### Band gap across crystals of 5 elements: search for a target value

Goal: a band gap of 7.2 eV (tolerance 0.2 eV) among 11 crystals of 5 elements. Method: G0W0@PBE in VASP 6.6.1, one candidate per run. I took the structures from an earlier relaxation at the PBEsol level. The table below lists the mean atomic mass of each candidate, which was already known.

\begin{tabular}{lr}
\hline
candidate & mean atomic mass (u) \\
\hline
MgZnGeSnO6 (R3) & 37.70 \\
NaSrLiGeS4 (I-4) & 39.80 \\
CsRbLiInCl6 (F-43m) & 55.28 \\
BaTaAlPbO6 (F-43m) & 64.85 \\
Al2GaInSb2As2 (Fmm2) & 78.98 \\
AlGaIn2SbAs3 (Pmm2) & 84.11 \\
MgCdGeSnO6 (R3) & 42.40 \\
KPH2SO3 (Cm) & 19.02 \\
Al2GaInSbAs3 (P1) & 73.13 \\
SiGeSnPbO8 (P2) & 46.22 \\
BaSrHfTiO6 (F-43m) & 54.73 \\
\hline
\end{tabular}

I guide the choice by a trend seen in earlier results for crystals of 5 elements: those with a higher mean atomic mass mostly have a smaller band gap.

Starting candidate: CsRbLiInCl6, result 5.4 eV.

To bring the value up, I picked MgZnGeSnO6, with a lower mean atomic mass (37.70 u), and got 4.2 eV.

Contrary to the rule of thumb, MgZnGeSnO6 lies further from the target. The mean atomic mass is evidently not all that counts, and I went on with further candidates. Since the value falls short of the target, I took KPH2SO3, whose mean atomic mass is lower at 19.02 u. The result was 7.3 eV.

That matches the target of 7.2 eV within the tolerance, so this is the crystal I was after.